We search 12 films with (10-10) faces that contain nickel for a work function of 4.5 eV, allowing 0.1 eV. The work function of each candidate is computed separately with PBEsol in the unnamed plane-wave code. Earlier calculations already provide the mean nearest-neighbour distance for every candidate, listed here.

```json
[
  {"candidate": "ZnGa2Ni(10-10)", "crystal structure": "P-3m1", "film": "16.7 Å", "mean nearest-neighbour distance (Å)": 2.3746},
  {"candidate": "Cr3Fe4Ni2(10-10)", "crystal structure": "–", "film": "10 Å, Ni at the surface", "mean nearest-neighbour distance (Å)": 2.3580},
  {"candidate": "FeNi(10-10)", "crystal structure": "R-3m", "film": "4.3 Å", "mean nearest-neighbour distance (Å)": 2.3729},
  {"candidate": "CoNiSi4(10-10)", "crystal structure": "R-3m", "film": "5.4 Å", "mean nearest-neighbour distance (Å)": 2.2666},
  {"candidate": "NiRu4(10-10)", "crystal structure": "–", "film": "12 Å, Ni at the surface", "mean nearest-neighbour distance (Å)": 2.5626},
  {"candidate": "Nb2Al3Ni(10-10)", "crystal structure": "P6_3/mmc", "film": "4.4 Å", "mean nearest-neighbour distance (Å)": 2.4908},
  {"candidate": "ThInNi(10-10)", "crystal structure": "P-62m", "film": "18.8 Å", "mean nearest-neighbour distance (Å)": 2.7748},
  {"candidate": "Mn5Ni2Pd3Ge5(10-10)", "crystal structure": "–", "film": "10 Å, Ni at the surface", "mean nearest-neighbour distance (Å)": 2.4616},
  {"candidate": "Y3Ga3Ni2Pt4(10-10)", "crystal structure": "–", "film": "11 Å, Ni at the surface", "mean nearest-neighbour distance (Å)": 2.5842},
  {"candidate": "HfGaNi(10-10)", "crystal structure": "P-62m", "film": "11.8 Å", "mean nearest-neighbour distance (Å)": 2.5186},
  {"candidate": "Al3CoNi2(10-10)", "crystal structure": "P-3m1", "film": "14.0 Å", "mean nearest-neighbour distance (Å)": 2.4119},
  {"candidate": "Mg3NiO4(10-10)", "crystal structure": "–", "film": "12 Å, Ni at the surface", "mean nearest-neighbour distance (Å)": 1.9462}
]
```

The choice is guided by earlier results for films with (10-10) faces that contain nickel: where the mean nearest-neighbour distance is larger, the work function is mostly smaller.

1. First, Y3Ga3Ni2Pt4(10-10): the result is 3.5 eV.
2. The value is short of the target, so we pick CoNiSi4(10-10), whose mean nearest-neighbour distance is smaller at 2.2666 Å. The calculation gives 4.8 eV.
3. A linear estimate from the last two results gives a mean nearest-neighbour distance of about 2.3399 Å. The closest remaining candidate is Cr3Fe4Ni2(10-10), at 2.3580 Å, which yields 5.1 eV.
4. Contrary to the rule of thumb, the result for Cr3Fe4Ni2(10-10) is further from the target. So the mean nearest-neighbour distance does not fully determine the outcome. The search goes on. Since the value is above the target, we turn to HfGaNi(10-10), with a larger mean nearest-neighbour distance of 2.5186 Å. It returns 4.1 eV.
5. From the last two results, a linear estimate points to a mean nearest-neighbour distance of roughly 2.4544 Å. Among those left, Mn5Ni2Pd3Ge5(10-10) is closest with 2.4616 Å. It returns 4.6 eV.

This is within the tolerance, so this crystal is the one sought.